### Screening crystals of space group P222_1 by maximum zone-centre phonon frequency without LO shift

Which of 8 crystals of space group P222_1 has a maximum zone-centre phonon frequency without LO shift of 341 cm⁻¹, within 4 cm⁻¹? The maximum zone-centre phonon frequency without LO shift is calculated with MACE-MPA-0 in MACE for one candidate at a time. The candidates and their known mean atomic masses are as follows.

```
candidate   mean atomic mass (u)
GaInSbAs                      95
Li2ScInS4                     38
BPC2                          16
ScInAu2S4                     85
ScInCu2S4                     52
MgZnCd2Se4                    79
MgZnCd2S4                     55
GaInSbP                       84
```

The choice of candidates rests on earlier results for crystals of space group P222_1: in these, a higher mean atomic mass usually comes with a lower maximum zone-centre phonon frequency without LO shift. For BPC2, the first candidate, the calculated maximum zone-centre phonon frequency without LO shift is 647 cm⁻¹. This is too high, so a crystal with a higher mean atomic mass comes next: MgZnCd2Se4, with a mean atomic mass of 79 u. It gives 278 cm⁻¹. The result is too low. The next candidate therefore has a lower mean atomic mass: ScInCu2S4, at 52 u, which gives 338 cm⁻¹. It is thus the crystal that was looked for.